The goal is the biaxial strain in the (11-20) plane at which NaNbO3 (R3m) has a volume per atom of 13.66 Å³, to within 0.03 Å³. Runs use PET-OMat-S in UPET 0.3.1. Runs are only possible at the settings 0, +1.2, +2.4 and +3.6 %.

A first run at +2.4 % yields 13.47 Å³.

So far the result is too low. It is known that stretching a crystal usually gives it more volume, so +3.6 % is the next setting to try. It gives 13.68 Å³.

The result lies within the tolerance, and the search ends after two runs.